Screening films with (0001) faces that contain silicon by work function

The question here is which of 9 films with (0001) faces that contain silicon has a work function of 4.14 eV, within 0.03 eV. The work function is calculated one candidate at a time with PBEsol in Quantum ESPRESSO.

The table below lists the mean nearest-neighbour distance of each candidate, taken from earlier calculations.

```
candidate       crystal structure                     film  mean nearest-neighbour distance (Å)
Mo6SiSn(0001)                   –   9 Å, Si at the surface                               2.6383
Zr6SiCN2(0001)                  –  10 Å, Si at the surface                               2.2679
VSi2(0001)                 P6_422                    6.3 Å                               2.4705
PtRh2Si2(0001)                  –  10 Å, Pt at the surface                               2.3801
MoSi2(0001)                P6_222                   13.1 Å                               2.4993
WSi2(0001)                 P6_222                   11.0 Å                               2.4965
Rh3Si2(0001)                    –  10 Å, Rh at the surface                               2.3925
Co3Si(0001)              P6_3/mmc                    7.9 Å                               2.4136
NbSi2(0001)                P6_222                   10.9 Å                               2.5716
```

For films with (0001) faces that contain silicon, previous calculations suggest that a larger mean nearest-neighbour distance usually goes together with a smaller value of the work function. The search made use of this trend.

The search starts with MoSi2(0001), which gives 4.26 eV. The result lies above the target, so NbSi2(0001) is tried next, as its mean nearest-neighbour distance is larger (2.5716 Å). It gives 4.13 eV. Since this lies within the tolerance, this crystal is the one being searched for.